Runs with PBE in VASP determine at which pressure the mean nearest-neighbour distance of Na2Li2TeSe3 (P3m1) comes to 2.741 Å, within 0.002 Å. Runs are possible only at the following settings: 0, 0.5, 1 and 1.5 GPa.

At 1.5 GPa the result is 2.718 Å. The value so far is too low. Since pressure usually brings the atoms closer together, the next run uses 1 GPa, which gives 2.727 Å.

Taking the last two runs as a straight line, the target falls at about 0.22 GPa. The closest setting available, 0 GPa, yields 2.747 Å. A linear estimate through the last two results gives about 0.30 GPa. Nearest available is 0.5 GPa: 2.737 Å. Between the neighbouring settings 0 GPa and 0.5 GPa the result passes 2.741 Å without either coming within the tolerance. The nearest result is 2.737 Å, for 0.5 GPa. A straight line between the two gives the target at about 0.30 GPa.